The question is which biaxial strain in the (001) plane gives Zr3HfO8 (P-4m2) an in-plane stress of -9.183 GPa, within 2.000 GPa. It is answered by calculations with MACE-MPA-0+D3(BJ), carried out in MACE 0.3.16. Calculations are available only at the following settings: -3, -1.5, +1.5 and +3 %.

At -3 %, the first run yields -17.491 GPa. The next run uses -1.5 % and gives -8.442 GPa. This choice follows from the value so far being too low, since more stretching needs more tensile stress.

This value is acceptable, being within the tolerance, and the search concludes with two runs in all. Interpolated between the runs, the setting for exactly -9.183 GPa is about -1.62 %.